# Screening crystals of space group I4/mmm that contain oxygen by density

We calculate the density of 16 crystals of space group I4/mmm that contain oxygen one by one with rigid-ion Morse in LAMMPS until one reaches 4.93 g/cm³ within 0.09 g/cm³.

The table below lists the known mean atomic mass of every candidate.

| candidate | mean atomic mass (u) |
|---|---|
| Ca4ZnO5 | 30.6 |
| Mg4ZnO5 | 24.3 |
| Mg2ZnO3 | 27.0 |
| Sr3Fe2O6 | 42.8 |
| Mg3ZnO4 | 25.3 |
| Zr2TiO6 | 36.3 |
| Ca3Zr2O7 | 34.6 |
| Sr2ZrO4 | 47.2 |
| Ca2SnO4 | 37.6 |
| Zr3Ti2O10 | 35.3 |
| Ba2SrCaZr4O12 | 48.0 |
| BaSrZrSnO6 | 53.1 |
| Sr2SnO4 | 51.1 |
| Zr2GeO6 | 39.0 |
| Ba2SiO4 | 52.4 |
| Sr3Ti2O7 | 39.2 |

Earlier results establish a rule that holds for crystals of space group I4/mmm that contain oxygen: the mean atomic mass and the density mostly rise together. This rule steers the search.

Our first calculation, for Sr2SnO4, gives a density of 5.65 g/cm³.

The result is too high. A lower mean atomic mass points to Sr3Fe2O6, with 42.8 u, and the calculation gives 5.09 g/cm³.

A straight line through the last two results crosses the target at a mean atomic mass near 40.4 u. We therefore calculate Sr3Ti2O7, whose mean atomic mass of 39.2 u is closest, and get 4.96 g/cm³.

This crystal meets the target of 4.93 g/cm³, and the search stops.